We have 10 point defects in crystals that contain oxygen and want the one with a defect formation energy of 5.82 eV, allowing 0.60 eV. The defect formation energy is calculated with LDA in the unnamed plane-wave code for one candidate at a time. For each candidate, the outward shift of the neighbours is known from earlier calculations, as shown in the table.

| candidate | crystal structure | defect | mean outward shift of neighbours (Å) |
|---|---|---|---|
| CeO2 | I4_1/amd | Ce vacancy, cell of 29 atoms | 0.3 |
| Ta3NbO10 | Pm | O vacancy (site 3 of 10), cell of 27 atoms | 0.0 |
| ScAlGaInO6 | R3 | Al-on-Sc antisite, cell of 40 atoms | -0.1 |
| AlInO3 | R3c | Al vacancy, cell of 39 atoms | 0.2 |
| ZrTi3O8 | Cmmm | Zr vacancy, cell of 47 atoms | 0.1 |
| SiGe2SnO8 | C2/m | O vacancy (next to 2 Ge and 1 Sn), cell of 35 atoms | -0.1 |
| CoO | R-3m | O vacancy, cell of 27 atoms | -0.1 |
| Y2O3 | R-3c | O vacancy, cell of 29 atoms | 0.1 |
| Li2SiO3 | Cmc2_1 | Li vacancy, cell of 47 atoms | 0.1 |
| La2O3 | C2/m | O vacancy (4-fold site), −2.4% biaxial strain in the (10-10) plane, cell of 29 atoms | 0.1 |

Among point defects in crystals that contain oxygen, earlier results show the defect formation energy mostly rising with the outward shift of the neighbours: a larger outward shift of the neighbours usually means a higher defect formation energy. This guides the search.

Starting with the Al vacancy in AlInO3, we get a defect formation energy of 13.12 eV.

The result is above the target. We therefore pick a crystal with a smaller outward shift of the neighbours, the O vacancy in Ta3NbO10 (0.0 Å), and get 6.31 eV.

At 6.31 eV, the result for the O vacancy in Ta3NbO10 meets the target of 5.82 eV. In total, two runs were made.